The task is to find, among 10 crystals that contain tungsten, one whose volume per atom is 13.363 Å³ within 0.300 Å³. Calculations use PET-OMat-S+D3(BJ) in UPET, one crystal at a time.

Already available for all candidates is the mean atomic mass:

| candidate | structure | mean atomic mass (u) |
|---|---|---|
| W2SeS3 | Cm | 90.47 |
| W2MoSe3S3 | Cm | 88.52 |
| WSnO5 | C2 | 54.65 |
| WMoTe2S2 | P3m1 | 99.85 |
| WSe2 | P6_3/mmc | 113.93 |
| Li2HfWO6 | R3 | 47.22 |
| W4Se3S5 | Pm | 94.38 |
| WSi2 | P6_222 | 80.00 |
| WMo3Se8 | Imm2 | 91.95 |
| W2SeS3 | Pmm2 | 90.47 |

Earlier results show a pattern for crystals that contain tungsten. Those with a higher mean atomic mass mostly also have a larger volume per atom, which guides the next pick. First: WMo3Se8, with a volume per atom of 19.829 Å³. The result exceeds the target, so the search moves to a lower mean atomic mass: WSnO5 (54.65 u) yields 12.135 Å³. Too low. Next comes W2MoSe3S3, with a higher mean atomic mass of 88.52 u, giving 18.774 Å³. Too high. Next comes WSi2, with a lower mean atomic mass of 80.00 u, giving 13.196 Å³. With this result the search is complete: this crystal meets 13.363 Å³.